Using LDA (VWN) in FLEUR, I calculate the minimum direct gap of 10 crystals of three elements one at a time until one gives 6.5 eV within 0.1 eV. The geometries used here had been relaxed with PBEsol in advance.

Below, the candidates are listed with their known mean atomic mass.

| candidate | structure | mean atomic mass (u) |
|---|---|---|
| Ga2TeS2 | I4_1md | 66.2 |
| RbLiSe | P4/nmm | 57.1 |
| LiZnP | half-Heusler | 34.4 |
| AlGa2P3 | P3m1 | 43.2 |
| LiAlO2 | R-3m | 16.5 |
| BaTiO3 | Amm2 | 46.6 |
| GaInN2 | R-3m | 53.1 |
| BaLiH3 | cubic perovskite | 29.5 |
| Mg3ZnO4 | R-3m | 25.3 |
| CaCd2As2 | P-3m1 | 82.9 |

For crystals of three elements, a higher mean atomic mass has mostly gone with a smaller minimum direct gap in earlier results, and this guided my choice.

Ga2TeS2 comes first, and its minimum direct gap is 2.0 eV.

To bring the value up, I pick LiAlO2, with a lower mean atomic mass (16.5 u), and get 6.5 eV.

So this crystal is the one I was looking for, found after two runs.